A target density of states near the Fermi level among crystals that contain tungsten

Which of 12 crystals that contain tungsten has a density of states near the Fermi level of 0.128 states/eV per atom, within 0.020 states/eV per atom? Calculations with PBEsol in VASP 6.6.1, one candidate at a time, can find out. These values rest on structures that had already been relaxed with a different method, PBE.

The table below lists the mean atomic mass of each candidate, known beforehand.

```
candidate	structure	mean atomic mass (u)
WGe	P2_13	128.2
CrWB8	C2/m	32.2
WMoN2	P-3m1	77.0
Ti4WCN4	Imm2	44.3
TaWN2	P-6m2	98.2
W4BS	I-4m2	129.7
WSiGe	Cmcm	94.9
NbWC	P3m1	96.3
FeNiW6	Pm-3	152.2
CrWN2	P-3m1	66.0
NbWMo2	Cmm2	117.2
NbW	Cmme	138.4
```

Previous results offer a hint for crystals that contain tungsten: where the mean atomic mass is higher, the density of states near the Fermi level is mostly higher too.

The search starts with FeNiW6, which gives 0.931 states/eV per atom. Since the value is above the target, CrWB8 follows, its mean atomic mass of 32.2 u being lower. It returns 0.115 states/eV per atom. This crystal fits, and the search ends here.